The question addressed here was at which share of Zn replaced by Hg the Debye temperature of ZnSe (wurtzite) would equal 259.8 K to within 6.0 K. It was answered with MACE-MPA-0 calculations in MACE 0.3.16. The grid of settings comprised 0, 25, 50, 75 and 100 % only.

A first calculation was made at 50 % and gave 178.6 K. The value was too low. To establish which way to proceed, a second run was carried out at 75 %, with the result 152.6 K. The change was in the wrong direction. Moving to the other side, to 25 %, gave 210.5 K. Since the previous step was in the correct direction but too small, a run at 0 %, further along, was carried out. It yielded 262.5 K. The result met the target of 259.8 K within the tolerance, so no further runs were made.

In the order of execution, the runs described in this section were as follows.

```
share replaced (%),elastic Debye temperature (K)
50,178.6
75,152.6
25,210.5
0,262.5
```